Calculations with PBE in GPAW are used to find which of 13 crystals of space group P6_3/mmc that contain carbon has a mean nearest-neighbour distance of 2.354 Å to within 0.010 Å, treating one candidate at a time. The table below gives the known mean atomic mass of every candidate.

```
candidate  mean atomic mass (u)
Ti2SnC                     56.6
Hf3Al3C5                   61.5
V2AlC                      35.2
V4ZnC3                     38.1
Ti2GaC                     44.4
Ta2Al3C4                   54.5
Ta2GaC                    110.9
VC                         31.5
V4AlC3                     33.3
GaMo2C                     68.4
Nb2AsC                     68.2
TiNb2C                     61.4
Nb3AlC2                    55.0
```

Earlier results show a trend for crystals of space group P6_3/mmc that contain carbon: those with a higher mean atomic mass mostly have a larger mean nearest-neighbour distance. Candidates are chosen with this in mind. For VC, the first candidate, the result is 2.000 Å. Because the result lies below the target, the choice falls on a crystal with a higher mean atomic mass, namely Ta2GaC (110.9 u). The calculated value is 2.347 Å. This satisfies the tolerance, so the crystal is the one sought. The search required two runs in total.